The task is to find the biaxial strain in the (0001) plane at which the in-plane stress of Al2SbP (R3m) reaches -0.7 GPa, within 0.1 GPa. Each run is a PBE calculation in GPAW. Calculations can be performed at -1, -0.5, +0.5 and +1 % only.

A first calculation at +0.5 % gives 0.7 GPa.
-0.5 % is chosen next because the value is too high and more stretching needs more tensile stress. The calculation returns -0.7 GPa.
With this result inside the tolerance, the workflow finishes after two runs.